Find the biaxial strain in the (0001) plane for which the volume per atom of SiO2 (P3_121) equals 12.22 Å³, within 0.02 Å³. The calculations use WC and run in SIESTA. The allowed settings are -0.5, 0, +0.5 and +1 %. We cannot run a calculation at any other setting.

At 0 %, the first calculation gives 12.34 Å³.
The value so far is too high. We know that stretching a crystal usually gives it more volume. So the next setting is −0.5 %, on the side this points to. It gives 12.23 Å³.
That is within the tolerance, and no further run is needed.